**Search over pressure for the wanted change in volume per atom of Ni3Cu4 (I4/mmm)**

For Ni3Cu4 (I4/mmm), we are looking for the pressure that gives a change in volume per atom of −3.802 % within 0.200 %. Each run is a PBEsol calculation in VASP. For now, the set of settings we can run is limited to 4, 8, 12 and 16 GPa.

First up is the run at 4 GPa, which gives −1.981 %. A value that is too high from the very end of the range narrows things down to one side. Our next run therefore used 12 GPa, and it returned −5.351 %. The linear estimate from the two most recent runs is about 8.3 GPa, so we went to the nearest available setting, 8 GPa. That gives −3.756 %. That result falls inside the tolerance, which completes the search.